Among 11 crystals that contain nitrogen, we look for one whose effective electron mass comes to 2.14 mₑ, allowing 0.07 mₑ either way. We calculate the effective electron mass with mBJ in VASP, one crystal at a time. Before these calculations, the crystal structures had been relaxed with PBE. For each candidate, the minimum direct gap is already known from earlier calculations. The table that follows lists them.

| candidate | minimum direct gap (eV) |
|---|---|
| Y3Si6N11 (P4bm) | 4.2 |
| ZrSiN2O (Cm) | 3.8 |
| Be2GaN2Cl (P-6m2) | 2.0 |
| Mg2GeSnN4 (Pc) | 3.0 |
| Al6GaBN8 (P-42m) | 4.7 |
| InAlN2 (R3m) | 1.3 |
| Be2InN2Cl (P-6m2) | 1.6 |
| YAlInN3 (I4mm) | 1.8 |
| YScN2 (P3m1) | 2.7 |
| YBe2N2Cl (P-6m2) | 2.6 |
| YSc2InN4 (P4mm) | 1.4 |

Earlier calculations on crystals that contain nitrogen show a trend that guides our choice: crystals of this kind with a larger minimum direct gap mostly have a larger effective electron mass.

First we take YSc2InN4, for which the effective electron mass is 0.42 mₑ.

Too low. So the next pick has a larger minimum direct gap. Y3Si6N11, with 4.2 eV, gives 2.15 mₑ.

Because this result is within the tolerance, this crystal is the one we were looking for.